**Screening crystals that contain tantalum by formation energy**

To find a formation energy of -1.9343 eV/atom, within 0.0700 eV/atom, among 11 crystals that contain tantalum, we evaluate the candidates one at a time with PBE in VASP. The table below collects the mean nearest-neighbour distance of every candidate, taken from earlier calculations.

| candidate | mean nearest-neighbour distance (Å) |
|---|---|
| HfTaVC3 (P-3m1) | 2.1944 |
| TaCrN2 (Imm2) | 2.1212 |
| TaFe3 (Fm-3m) | 2.5523 |
| La2ScTaO7 (Cmmm) | 2.1508 |
| HfTa2C3 (P-3m1) | 2.2558 |
| Ta3Al2W3 (R32) | 2.6163 |
| TaNbAg2O6 (Cm) | 2.0794 |
| Ba2TaAsS6 (R-3) | 2.6029 |
| ZrTaMn (Imma) | 2.7194 |
| TaSnS8 (P422) | 2.2331 |
| TaAl (WC type) | 2.8714 |

The search draws on a trend among crystals that contain tantalum: in earlier results, those with a larger mean nearest-neighbour distance mostly show a higher formation energy.

For the first candidate, TaAl, the calculation gives -0.1908 eV/atom. Too high, so we pick a crystal with a smaller mean nearest-neighbour distance. The choice is HfTa2C3, at 2.2558 Å, which gives -0.7996 eV/atom. Since the value is too high, the search moves to TaNbAg2O6, whose mean nearest-neighbour distance is smaller at 2.0794 Å. Its result is -1.9260 eV/atom. The search therefore ends with this crystal, after three runs.